## Selecting from crystals that contain aluminium by effective electron mass

Which of 9 crystals that contain aluminium has an effective electron mass of 0.317 mₑ, within 0.010 mₑ? We calculate the effective electron mass with PBEsol in Elk, one candidate at a time.

The table lists the minimum direct gap of every candidate, taken from earlier calculations.

| candidate | structure | minimum direct gap (eV) |
|---|---|---|
| LaYAl2O6 | R32 | 4.563 |
| Al2SbP | R3m | 0.372 |
| Al2InSb3 | I-4m2 | 0.760 |
| AlInP2 | P3m1 | 1.549 |
| InAlSb2 | P3m1 | 0.397 |
| AlBSbP | P3m1 | 1.113 |
| SrAlSiH | P3m1 | 1.290 |
| AlInAsP | Pmm2 | 1.021 |
| AlP | zinc blende | 3.159 |

Earlier results on crystals that contain aluminium guide the selection. Where the minimum direct gap is larger, the effective electron mass is mostly larger as well. For SrAlSiH, the first candidate, the calculation gives 0.243 mₑ. The result falls short of the target. We move to a larger minimum direct gap and pick AlP (3.159 eV), which gives 0.316 mₑ. This crystal meets the target of 0.317 mₑ. The search ends after two runs.